Matching a set value of ionisation energy in a screen of films with (0001) faces

The aim was to identify, among 13 films with (0001) faces, a crystal whose ionisation energy equals 6.77 eV to within 0.20 eV. Calculations at the r2SCAN level were run with VASP 6.6.1 for one candidate at a time. Structural relaxation had been performed with PBEsol before the calculations reported here. For each candidate, the band gap was determined in earlier calculations. These values are listed in the following table.

```
candidate	crystal structure	film	band gap (eV)
Al5InO9(0001)	–	13 Å, In at the surface	2.46
Rh2O3(0001)	R-3c	4.6 Å	0.25
Ba9Al2GaN9(0001)	–	8 Å, Al at the surface	0.91
TiZnO3(0001)	R-3	9.2 Å	3.55
Al3InO6(0001)	–	9 Å, In at the surface	2.52
MgGeO3(0001)	R-3	4.6 Å	3.98
Al2S3(0001)	R-3c	5.4 Å	2.39
SnO2(0001)	P3_121	6.3 Å	1.85
Na3Sb(0001)	P6_3/mmc	4.7 Å	0.99
La2O3(0001)	P-3m1	6.0 Å	4.46
Bi2O3(0001)	R-3c	4.6 Å	2.23
Y2O3(0001)	P-3m1	5.8 Å	4.59
CO2(0001)	P3_121	4.6 Å	6.10
```

In earlier results for films with (0001) faces, candidates with a larger band gap mostly showed a higher ionisation energy as well. The search is directed accordingly.

The first candidate was Al2S3(0001), for which an ionisation energy of 6.19 eV was obtained. The value falls short of the target. Accordingly, Al3InO6(0001), whose band gap is larger at 2.52 eV, was calculated next and yielded 4.66 eV. For Al3InO6(0001), the deviation from the target increased, in contradiction to the rule of thumb. Factors other than the band gap must contribute, and further candidates were considered. Since the last result was too low, a candidate with a larger band gap was taken. For La2O3(0001) (4.46 eV), 5.79 eV was obtained. A result below the target was obtained, so Y2O3(0001) was selected, having a larger band gap of 4.59 eV. The calculation gave 6.67 eV. This crystal is therefore the one that was sought, and the search is ended.